At which strain along [001] under uniaxial stress does RbBr (rock salt) reach a mean nearest-neighbour distance of 3.361 Å, within 0.005 Å? Runs with PBE+D3(BJ) in Quantum ESPRESSO answer this. Runs are possible only at -3, -2, -1 and 0 %.

At 0 % the result is 3.428 Å.

As stretching a crystal usually moves its atoms apart, a value that is too high calls for a step toward -2 %. That run gives 3.360 Å.

This result is close enough to 3.361 Å, and the search ends.